Finding the shear strain between [100] and [010] that gives CoNi3Si2 (Pmc2_1) the mean nearest-neighbour distance I want

To find the shear strain between [100] and [010] at which CoNi3Si2 (Pmc2_1) has a mean nearest-neighbour distance of 2.2804 Å (within 0.0008 Å), I ran a series of PBEsol calculations with GPAW 26.7.0. Keep in mind that the available settings are limited to 0, +1.5, +3 and +4.5 %.

Starting at +4.5 %, the calculation yields 2.2743 Å.

The first run used the setting at the very end of the range, and its result was too low, so the search continued with the settings on the only side left, beginning with +3 %. It gave 2.2803 Å. That meets the target within the tolerance, so we can stop here.